Here we search 11 crystals that contain aluminium for one whose effective hole mass comes to 0.707 mₑ within 0.030 mₑ. Calculations with r2SCAN in VASP are run for one candidate at a time. The structures themselves come from an earlier relaxation with PBE, not from the method used for the properties. Earlier calculations already give the minimum direct gap of each candidate, as listed in the following table.

| candidate | structure | minimum direct gap (eV) |
|---|---|---|
| Al2AsP | Pm | 1.7 |
| Al8As3P5 | Pm | 2.1 |
| Al2In5As3P4 | R3m | 0.7 |
| Y2Al3BN6 | P3m1 | 2.0 |
| LuYAl2O6 | I-42m | 4.4 |
| AlGaInP3 | P3m1 | 1.4 |
| Al4SbAs3 | P-43m | 1.1 |
| Al2Ga2BP5 | R3m | 1.0 |
| Al4C3 | R-3m | 2.4 |
| Al4P3N | P-43m | 1.0 |
| AlGaS3 | R-3 | 2.1 |

To choose among the candidates, we relied on a trend seen in earlier results for crystals that contain aluminium: a larger minimum direct gap mostly goes with a larger effective hole mass.

Our first choice is AlGaInP3, with a calculated effective hole mass of 0.262 mₑ.

We need to bring the value up, so the next crystal should have a larger minimum direct gap. We pick Al4C3 (2.4 eV) and get 0.725 mₑ.

This crystal is therefore the one we set out to find, with 0.707 mₑ as the target, and no further candidates needed checking.